Question: at which strain along [001] under uniaxial stress does the Fermi velocity of TiRu2Mo (P4/mmm) reach 4.48 ×10⁵ m/s, within 0.01 ×10⁵ m/s? We answer it with calculations using AM05 in VASP. Before these calculations, the structures had been relaxed with PBE. The available settings are 0, +1, +2 and +3 %. There are no runs at any other setting.

The first calculation, at 0 %, yields 4.22 ×10⁵ m/s.

Too low at an extreme setting means the search can only move one way. The next run uses +1 % and returns 4.32 ×10⁵ m/s.

On a straight line through the last two results, the target sits at about +2.6 %. At +3 %, the nearest setting, we get 4.48 ×10⁵ m/s.

That is close enough to 4.48 ×10⁵ m/s, within the tolerance, so the search ends after three runs.

The table below repeats each run from the text above, in chronological order.

```
strain (%)	mean Fermi velocity (×10⁵ m/s)
0	4.22
1	4.32
3	4.48
```